Calculations with rev-vdW-DF2, run in VASP 6.6.1, are used to find the biaxial strain in the (0001) plane that gives Si3GeSnC3 (P3m1) a volume per atom of 14.00 Å³ within 0.04 Å³. Runs may be made at -1, 0, +1 and +2 %. No other settings are possible.

The first run, at +2 %, gives 14.76 Å³. The value obtained is too high. Physically, stretching a crystal usually gives it more volume. The search accordingly proceeds to +1 %, with a result of 14.50 Å³. By a linear estimate from the last two runs, the target lies near −0.9 %. The closest available setting, −1 %, gives 13.99 Å³. This value meets the tolerance, and no further runs are needed.